**Searching crystals of space group Pmm2 for a wanted longitudinal speed of sound**

Our question: which of 11 crystals of space group Pmm2 has a longitudinal speed of sound of 2.6 km/s, within 0.1 km/s? We calculate the longitudinal speed of sound for one candidate at a time, with PBEsol in VASP 6.6.1. Each candidate's mean nearest-neighbour distance is known from earlier calculations. The table lists them.

| candidate | mean nearest-neighbour distance (Å) |
|---|---|
| BaTi2SnO6 | 2.00 |
| BaSrZr2O6 | 2.22 |
| GaB3SbAs3 | 2.17 |
| TiMoN2 | 2.13 |
| LuZrHf2 | 3.13 |
| GaIn3As3N | 2.41 |
| BaHf2SnO6 | 2.15 |
| In3Au | 3.12 |
| BaZr2SnO6 | 2.16 |
| InBAsP | 2.18 |
| Al2Ga2BiSb3 | 2.67 |

For crystals of space group Pmm2, past results show a trend. When the mean nearest-neighbour distance is larger, the longitudinal speed of sound is mostly lower. We let this guide the search.

We begin with GaIn3As3N. Its calculated longitudinal speed of sound is 4.4 km/s.

Too high, so the next pick has a larger mean nearest-neighbour distance. That is Al2Ga2BiSb3, at 2.67 Å, and it comes out at 4.0 km/s.

Above the target, so the next candidate should have a larger mean nearest-neighbour distance. In3Au, at 3.12 Å, gives 2.6 km/s.

That is our crystal. In total we made three runs.